Finding the biaxial strain in the (001) plane that brings LiBO2 (I-42d) to a chosen volume per atom

At which biaxial strain in the (001) plane does the volume per atom of LiBO2 (I-42d) reach 7.176 Å³, within 0.007 Å³? Calculations with PBEsol in VASP answer this. Only the settings -0.75, 0, +0.75 and +1.5 % are available for calculation.

The search opens at -0.75 % with a result of 7.129 Å³.

The current value is too low. It is known that stretching a crystal usually gives it more volume, so the search shifts to +0.75 % and finds 7.220 Å³.

A linear estimate from the last two results points to about +0.02 %. We run the closest setting, 0 %, and get 7.174 Å³.

The value falls inside the tolerance around the target, which ends the search after three runs.